**Screening crystals that contain antimony by density**

Which of 12 crystals that contain antimony has a density of 7.8 g/cm³, within 0.1 g/cm³? We calculate the density for one candidate at a time, with PBEsol in VASP.

For all candidates the mean atomic mass is known in advance. Here it is:

| candidate | structure | mean atomic mass (u) |
|---|---|---|
| AlInB2Sb4 | P-4m2 | 81.31 |
| Al2GaInSb2As2 | Fmm2 | 78.98 |
| Y2Sc2AlInSb6 | P2/m | 95.01 |
| Al3GaInSb5 | Cm | 87.43 |
| BaPd2SbN | P4mm | 97.19 |
| In6SbAs2P3 | P31m | 87.79 |
| YNiSb | half-Heusler | 89.79 |
| AlGaInSbAs2 | C2 | 80.52 |
| Al4Ga5InSb10 | Pm | 89.45 |
| Al5SbAs2P2 | Imm2 | 46.85 |
| CdGeSbP | R3m | 84.44 |
| Al2Ga2Sb3P | R3m | 73.71 |

We draw on earlier results for crystals that contain antimony. In these, a higher mean atomic mass mostly means a higher density. That steers the choice. We start with Al4Ga5InSb10. The result is 5.0 g/cm³. The result lies below the target. The next candidate needs a higher mean atomic mass. We take BaPd2SbN (97.19 u) and get 7.8 g/cm³. This is the crystal we are looking for, so the search ends.